Finding the biaxial strain in its plane that gives ZrTe2 (single layer) the maximum zone-centre phonon frequency without LO shift we want

Suppose we want the maximum zone-centre phonon frequency without LO shift of ZrTe2 (single layer) to be 184 cm⁻¹, give or take 1 cm⁻¹. What biaxial strain in its plane is needed? Calculations with PBE, using GPAW, will tell us. Runs are possible at 0, +1.5, +3 and +6 %, and at no other settings in between or beyond these.

A first run at 0 % returns 209 cm⁻¹.
Our first run sat at one end of the range of settings, and the value it gave was too high. The only way forward is towards the other end, so we try +1.5 % next and obtain 204 cm⁻¹.
Using a linear estimate based on the last two runs, the target should lie at about +7.5 %. We try +6 %, the nearest available setting, which gives 184 cm⁻¹.
This lies within the tolerance, so the search is finished after three runs.